A formation energy of −2.2602 eV/atom, within 0.1000 eV/atom, is the target. The 14 candidates are crystals that contain zirconium, and each is calculated individually with PBEsol in Quantum ESPRESSO.

For each candidate, the mean nearest-neighbour distance is available from earlier calculations. The table that follows gives these values.

| candidate | structure | mean nearest-neighbour distance (Å) |
|---|---|---|
| ZrHfCo4Si4 | Cmmm | 2.34 |
| ZrC | R3m | 2.17 |
| ZrAu7Pt | Imm2 | 2.79 |
| Zr3SiO8 | P-43m | 1.90 |
| ZrTaC2 | P4/mmm | 2.27 |
| CaZrSnPbO6 | F-43m | 2.21 |
| ZrVWC2 | R3m | 2.12 |
| ZrTiSi2 | Pmmn | 2.60 |
| ZrSnTe4 | P-4m2 | 2.93 |
| ZrHfO4 | P4/nbm | 2.07 |
| ZrNbCN | P3m1 | 2.23 |
| Zr2HfTiS8 | Amm2 | 2.42 |
| Ba2ZrTaO6 | Fm-3m | 2.20 |
| ZrTi2Si3O12 | P1 | 1.68 |

Within crystals that contain zirconium, earlier results show a trend. Those whose mean nearest-neighbour distance is larger mostly have a formation energy that is higher. This trend guides which candidate is taken next. The first calculation is for Ba2ZrTaO6. It yields a formation energy of −3.1909 eV/atom. Being below the target, this calls for a candidate with a larger mean nearest-neighbour distance. ZrHfCo4Si4, at 2.34 Å, gives −0.8460 eV/atom. Line through the last two results: mean nearest-neighbour distance ≈ 2.26 Å. Nearest candidate left is ZrTaC2 at 2.27 Å. It gives −0.8181 eV/atom. With ZrTaC2, the search moved away from the target despite the rule of thumb. The mean nearest-neighbour distance is only part of the picture. Since the result is too high, CaZrSnPbO6 is chosen next for its smaller mean nearest-neighbour distance of 2.21 Å. It yields −2.3270 eV/atom. This crystal is therefore the one that was sought.